Calculations with PBEsol in VASP are used to search 9 crystals that contain gallium for one with a minimum direct gap of 1.66 eV, within 0.04 eV. Only one candidate is calculated at a time. The following values of the formation energy are available from earlier calculations.

| candidate | structure | formation energy (eV/atom) |
|---|---|---|
| GaCuO2 | R-3m | −1.41 |
| Al6GaAs7 | I-4m2 | −0.42 |
| GaAl3As4 | Cc | −0.40 |
| AlGa2In3P6 | C222 | −0.31 |
| GaAg2BiS4 | I-42m | −0.32 |
| Sc2GaBiN4 | C2/m | −0.74 |
| YGa4InN6 | P3m1 | −0.57 |
| MgAlGa3CdSe8 | R3m | −0.63 |
| YGaO3 | P3m1 | −2.64 |

Earlier results for crystals that contain gallium show that those with a higher formation energy mostly have a smaller minimum direct gap. This is used to guide the choice of the next candidate.

A first calculation is made for GaAl3As4, giving 1.29 eV. The value lies below the target. A candidate with a lower formation energy is therefore needed, and GaCuO2, with −1.41 eV/atom, is calculated, giving 1.65 eV. The crystal sought has thus been found, after two runs.